## Finding the strain along a shortest lattice vector under uniaxial stress that gives BN (single layer) the wanted minimum direct gap

The question for this entry: at which strain along a shortest lattice vector under uniaxial stress does the minimum direct gap of BN (single layer) reach 4.72 eV, within 0.01 eV? We answer it with PBE calculations in Quantum ESPRESSO. Only -2.4, -1.2, 0, +1.2 and +2.4 % are available as settings for a run.

Starting point: 0 %, which gives 4.68 eV. Below target. To learn which way the value moves, we run at +1.2 % as well and obtain 4.64 eV.

Drawing a straight line through the last two points puts the target near -1.2 %. So we go to -1.2 %, which gives 4.72 eV. This is close enough to the target of 4.72 eV, and the search stops after three runs.